Looking through crystals of space group R3c for the right band gap

Among 9 crystals of space group R3c, I looked for one with a band gap of 3.75 eV, within 0.10 eV, calculating one at a time with RPBE in VASP. These calculations start from structures that had already been relaxed with PBE.

Here are the known values of the mean atomic mass for all the candidates.

| candidate | mean atomic mass (u) |
|---|---|
| ScInO3 | 42 |
| TiInO3 | 42 |
| GaInS3 | 56 |
| ZnSiS3 | 38 |
| AlGaS3 | 39 |
| ScGaO3 | 33 |
| AlInO3 | 38 |
| ScAlO3 | 24 |
| MnGeO3 | 35 |

Earlier results for crystals of space group R3c show that those with a higher mean atomic mass mostly have a smaller band gap, so I used that to guide the choice.

First up was ScInO3, with a result of 2.80 eV. Too low, so I picked ZnSiS3, whose mean atomic mass of 38 u is lower. Its result was 0.43 eV. For ZnSiS3 the result went the opposite way from what the mean atomic mass suggested, so the mean atomic mass is not the only factor. With the result too low, ScAlO3 came next because of its lower mean atomic mass (24 u). It gave 4.76 eV. Since the result was too high, I moved to a crystal with a higher mean atomic mass, ScGaO3 (33 u), and got 3.72 eV. Since this is within the tolerance, this crystal is the answer, found after four runs.